Adjusting pressure to reach a target minimum direct gap for KCl (rock salt)

At which pressure does the minimum direct gap of KCl (rock salt) reach 8.342 eV, within 0.040 eV? I answer this with G0W0@PBE calculations in VASP. The crystal structures used here had been relaxed beforehand with PBEsol. The available settings are 0, 2, 4 and 8 GPa. I cannot run the calculation at any other value.

I start at 4 GPa, which gives 8.542 eV. That is too high, and one run does not tell me which way to go, so I make a second run at 2 GPa. It gives 8.327 eV. With that, the target is met and no further runs are needed. If I interpolate between the runs, exactly 8.342 eV corresponds to roughly 2.14 GPa.